Of 12 crystals that contain selenium, one is sought whose maximum zone-centre phonon frequency without LO shift is 264.91 cm⁻¹, within 7.00 cm⁻¹. Runs use PET-OMat-S+D3(BJ) in UPET, one candidate after another. Values of mean nearest-neighbour distance for the candidates come from earlier calculations and are given below.

```
candidate          mean nearest-neighbour distance (Å)
Sb2Te2Se (R-3m)                                   2.98
Ga4TeSe3 (P3m1)                                   2.49
ZnCdHgSe3 (P3m1)                                  2.56
InSe (R3m)                                        2.66
Sn3SeS5 (Cm)                                      2.59
Al4Se3S (Cm)                                      2.40
InBi3Te3Se3 (R3m)                                 2.96
ScAsTeSe2 (R3m)                                   2.72
SbSeBr (Pnma)                                     2.76
CdPbTeSe (Pmm2)                                   2.80
Ga8TeSe7 (P3m1)                                   2.48
Zn6Te2Se3S (P3m1)                                 2.45
```

Earlier results for crystals that contain selenium show that those with a larger mean nearest-neighbour distance mostly have a lower maximum zone-centre phonon frequency without LO shift. This guides the choice here, though the rule is drawn from crystals that contain selenium only.

For Sn3SeS5, the first candidate, the maximum zone-centre phonon frequency without LO shift is 327.38 cm⁻¹. Above the target, so the search moves to a larger mean nearest-neighbour distance. ScAsTeSe2, with 2.72 Å, gives 261.00 cm⁻¹. The crystal matches the target of 264.91 cm⁻¹, so no further crystals need checking.